For Ga5In3Se8 (single layer), the biaxial strain in its plane is sought at which the minimum direct gap amounts to 1.620 eV, with a tolerance of 0.030 eV. Calculations with LDA in VASP 6.6.1 serve to find it. The settings open to calculation are restricted to -2, -1, 0, +1 and +2 %.

A first calculation is made at 0 %, giving 1.788 eV. The result lies above the target, and one run does not indicate the direction of change. A second run is therefore made at +2 %, giving 1.445 eV. If the last two runs are joined by a straight line, the target is reached at about +1.0 %. The nearest setting that can be used is +1 %, where the value is 1.614 eV. Since this falls within the tolerance, the search is complete, three runs having been made.